## Finding a crystal with a given bulk modulus among crystals of space group Fmm2 that contain selenium

Which of 11 crystals of space group Fmm2 that contain selenium has a bulk modulus of 85.1 GPa, within 2.0 GPa? We calculate the bulk modulus for one candidate at a time, with PET-MAD-S 1.6 in UPET 0.3.1. We already know the volume per atom of every candidate from earlier calculations. Here they are.

| candidate | volume per atom (Å³) |
|---|---|
| Pb2SeS3 | 24.837 |
| ZnCd3Te2Se2 | 30.230 |
| TiAg4Se2S2 | 23.520 |
| Zn2AlAgSe2S2 | 21.969 |
| V3GeTe5Se | 21.045 |
| ZnCu2SnSe2S2 | 21.459 |
| Cu2HgSiSe2S2 | 20.869 |
| TiZnCu2Se2S2 | 20.296 |
| Mg2Ge2SeC2S | 17.436 |
| Zn3CdTe2Se2 | 27.042 |
| ZnCu2PbSe2S2 | 22.284 |

Earlier data on crystals of space group Fmm2 that contain selenium show a trend. Those with a larger volume per atom mostly have a lower bulk modulus. We let this trend guide the search. The first candidate is TiZnCu2Se2S2. Its bulk modulus comes out as 74.6 GPa. Too low. Mg2Ge2SeC2S has a smaller volume per atom, 17.436 Å³. Its result is 85.5 GPa. So this crystal is the one we want. The search ends.